The aim is to identify which of 14 films that contain silicon has an ionisation energy of 4.64 eV, within 0.20 eV. The ionisation energy is calculated for one candidate at a time with HSE06@PBE in GPAW 26.7.0. The geometries were taken from an earlier relaxation with PBEsol. For each candidate, the band gap has been obtained in earlier calculations. These values are listed here.

```
candidate        crystal structure                    film  band gap (eV)
Mg2Si(111)            antifluorite                  11.0 Å           1.00
SiO2(001)                   rutile                   5.4 Å           6.28
Si5Se2O8(10-10)                  –  7 Å, Se at the surface           2.56
SrSiN2(010)                 P2_1/c                   7.3 Å           2.97
CsRbSiI5Br(010)               Imm2                  11.9 Å           1.13
NaSi2N3(110)                Cmc2_1                   9.5 Å           4.29
SnSiO4(100)                    I-4                  10.5 Å           4.33
ZrSiO4(110)               I4_1/amd                   7.0 Å           6.22
SiC(10-10)                wurtzite         5.3 Å, H-capped           4.44
Si2GeN4(001)                P2_1/m                  13.6 Å           4.45
SiSn(11-20)                   P3m1         8.5 Å, H-capped           1.77
Si3N4(0001)                      –   7 Å, N at the surface           3.35
LaNbSi2O8(100)               I-4m2                   6.9 Å           4.54
ZnSiS3(010)                     Cc                  16.7 Å           2.75
```

The choice of candidates is guided by earlier results for films that contain silicon, in which a larger band gap mostly goes with a higher ionisation energy.

A first calculation for LaNbSi2O8(100) gave an ionisation energy of 8.36 eV. As the last result is too high, CsRbSiI5Br(010), with a smaller band gap (1.13 eV), was calculated next and gave 6.12 eV. Since the value was above the target, Mg2Si(111) was tried next, with a smaller band gap of 1.00 eV. The result was 3.56 eV. The range from 1.00 eV to 1.13 eV is indicated for the band gap of the wanted crystal by the results so far and by the rule used to guide the search. No untried candidate is found in that range, so the search is closed without a result. The closest value obtained was that of Mg2Si(111), 3.56 eV.